## Strain along [001] under uniaxial stress and the minimum direct gap of BaTe (rock salt)

Calculations with G0W0@PBE in VASP were run to find the strain along [001] under uniaxial stress that brings the minimum direct gap of BaTe (rock salt) to 3.051 eV, within 0.002 eV. Before these calculations, all structures had been relaxed with PBE. At present, runs can be set up at -2.4, -1.2, 0, +1.2 and +2.4 % only.

With the first setting, +1.2 %, the value is 3.046 eV. The result falls short of the target. To find which way to move, a second run is made at -1.2 %, with 2.996 eV. The last step went the wrong way, so the next run is at +2.4 %, on the other side. It gives 3.050 eV. After three runs, the setting +2.4 % gives 3.050 eV, which meets the target.